The strain normal to the plane of Mo2N (I4_1/amd) is to be brought to 2.93 %, within 0.30 %, by choosing the biaxial strain in the (001) plane. PBEsol calculations in VASP 6.6.1 are used. The possible settings are -3, -1.5, +1.5 and +3 %. Values between them were not calculated.

The first run is made at −1.5 %. The result is 1.54 %. So far the value was too low. The search moved to −3 % because a crystal that is stretched in a plane usually gets thinner across it. This run gave 3.03 %.

The result lies within the tolerance. No further runs were needed. Interpolating between the runs, exactly 2.93 % corresponds to about −2.90 %.